Search among indium-doped crystals for a given maximum gap near the Fermi level

Which of 10 indium-doped crystals has a maximum gap near the Fermi level of 0.847 eV, within 0.100 eV? The maximum gap near the Fermi level is calculated with LDA in GPAW, one candidate at a time.

Earlier calculations give the change in volume per atom of all candidates. They are collected in the following table.

| candidate | crystal structure | defect | change in volume (%) |
|---|---|---|---|
| BaCdAsF | P4/nmm | In-doped, cell of 32 atoms | 0.802 |
| TiGeC2 | P6_3mc | In-doped, cell of 32 atoms | 1.920 |
| GaAlP2 | P3m1 | In-doped, cell of 36 atoms | 1.126 |
| ZnCd3S4 | P-43m | In-doped, cell of 32 atoms | 1.208 |
| MgZnGe2O6 | R3 | In-doped, cell of 40 atoms | 2.109 |
| CaF2 | fluorite | In-doped, cell of 24 atoms | 1.492 |
| Si3Ge3N8 | R3 | In-doped, cell of 28 atoms | 3.115 |
| GaAlSb2 | P-4m2 | In-doped, cell of 32 atoms | 1.111 |
| ZnCdSeS | P3m1 | In-doped, cell of 36 atoms | 1.126 |
| Al2CdS4 | spinel | In-doped, cell of 28 atoms | 0.733 |

For indium-doped crystals, a larger change in volume per atom has mostly been found together with a larger maximum gap near the Fermi level in earlier results. The next candidate was selected on this basis. The search begins with In-doped GaAlSb2, which gives 0.419 eV. The value falls short of the target. A larger change in volume per atom is chosen, that of In-doped CaF2 (1.492 %), giving 4.160 eV. Above target, hence a candidate with a smaller change in volume per atom: In-doped ZnCdSeS (change in volume per atom 1.126 %) gives 0.892 eV. The crystal sought is therefore this one. No further candidates were examined.